### Finding the biaxial strain in its plane that gives PtTe2 (single layer) the wanted maximum zone-centre phonon frequency without LO shift

We look for the biaxial strain in its plane that gives PtTe2 (single layer) a maximum zone-centre phonon frequency without LO shift of 172.4 cm⁻¹, within 0.5 cm⁻¹. Each run is a PBEsol calculation in VASP 6.6.1. The available settings are 0, +1, +2 and +4 %. No other values can be used.

Run 1 is at 0 %. We get 182.5 cm⁻¹. The first run used the setting at one end of the range, and its value is too high. Only settings on one side are left. The next run uses +2 %. It gives 177.9 cm⁻¹. From the last two runs, a straight line points to about +4.4 %. We use +4 %, the nearest available setting. The result is 172.2 cm⁻¹. This is within the tolerance, so the search ends.